Young's modulus as a selection criterion within crystals of space group Fmm2 that contain tin

Among 8 crystals of space group Fmm2 that contain tin, which has a Young's modulus of 93.5 GPa, within 1.0 GPa? To find out, we calculated the Young's modulus of one candidate at a time with GFN1-xTB in tblite.

The following table lists the volume per atom of each candidate, taken from earlier calculations.

\begin{tabular}{lr}
\hline
candidate & volume per atom (Å³) \\
\hline
Si2Ge4SnPb & 26.569 \\
Si2Ge3Sn3 & 26.592 \\
Si4GeSn3 & 25.617 \\
Si2GeSn & 25.936 \\
Ge3Sn & 27.254 \\
Si9Ge2Sn & 24.182 \\
SiSn3 & 32.095 \\
Si4Ge3Sn & 23.770 \\
\hline
\end{tabular}

The choice is guided by earlier results for crystals of space group Fmm2 that contain tin: those with a larger volume per atom mostly have a lower Young's modulus.

1. We started with Si2GeSn, which gives 60.3 GPa.
2. Too low a value calls for a smaller volume per atom. The next candidate is Si9Ge2Sn, at 24.182 Å³, and it gives 79.4 GPa.
3. Since the result is too low, we moved to a smaller volume per atom and calculated Si4Ge3Sn (23.770 Å³), obtaining 94.0 GPa.

This crystal therefore meets the requirement, and no further candidates need to be calculated.